### Finding a given effective electron mass among crystals of space group I4/mmm

Goal: an effective electron mass of 0.26 mₑ, within 0.01 mₑ, among 8 crystals of space group I4/mmm. Method LDA, program SIESTA 5.4.2, one crystal per run. Before the runs, all structures had been relaxed with PBEsol. Known values of band gap from previous calculations, per candidate:

| candidate | band gap (eV) |
|---|---|
| Ba2SrCaZr4O12 | 3.091 |
| Rb3Ca2Cl7 | 4.703 |
| Ba2SnO4 | 2.574 |
| Hf2Pb3S7 | 0.332 |
| Cs3Ca2Cl7 | 5.037 |
| Na3Ca2Cl7 | 3.384 |
| Ba3In2O6 | 0.899 |
| K3Ca2Cl7 | 4.538 |

For crystals of space group I4/mmm, earlier results give a trend: where the band gap is larger, the effective electron mass is mostly larger. The choice of candidates follows this. Ba3In2O6 first. Result 0.29 mₑ. Above target, so smaller band gap next: Hf2Pb3S7, band gap 0.332 eV, gives 0.26 mₑ. This is the crystal sought. Search closed.